### Finding the strain along [001] under uniaxial stress at which NdMn2Si2 (I4/mmm) has the desired density

For NdMn2Si2 (I4/mmm), the strain along [001] under uniaxial stress is sought at which the density equals 6.582 g/cm³ to within 0.005 g/cm³. The calculations use PBEsol in VASP 6.6.1. The runs are restricted to the settings -2, -1, 0, +1 and +2 %. Intermediate values cannot be computed.

Starting at 0 %, the result is 6.572 g/cm³. The value obtained is too low. Physically, stretching a crystal usually lowers its density. The search accordingly proceeds to -2 %, with a result of 6.617 g/cm³.

With the target between the values at -2 % and 0 %, the next setting is -1 %. It yields 6.596 g/cm³. Since -1 % and 0 % are neighbours among the available settings and bracket the target of 6.582 g/cm³ without either meeting the tolerance, no suitable setting exists. The better of the pair is 0 %, which gives 6.572 g/cm³. A linear fit between the two results puts the crossing at about -0.4 %.